We look for a mean nearest-neighbour distance of 2.52 Å, within 0.04 Å, among 8 crystals of space group P6_3/mmc. Each candidate is calculated separately. The method is PET-OMat-S+D3(BJ), the program UPET. Each candidate's mean atomic mass is known in advance. It is listed below.

| candidate | mean atomic mass (u) |
|---|---|
| InBiO2 | 88.95 |
| KHgSb | 120.48 |
| WSe2 | 113.93 |
| CoAgO2 | 49.70 |
| ScGaO3 | 32.54 |
| SrReH9 | 25.72 |
| SrAgAs | 90.14 |
| GaSe | 74.35 |

For crystals of space group P6_3/mmc, earlier results link mean atomic mass and mean nearest-neighbour distance. Where the mean atomic mass is higher, the mean nearest-neighbour distance is mostly larger too. This helps us pick candidates.

First we calculate InBiO2. Its mean nearest-neighbour distance is 2.30 Å. The value is below the target. Next comes WSe2, whose mean atomic mass is higher at 113.93 u. The result is 2.54 Å. So this is the crystal we were looking for.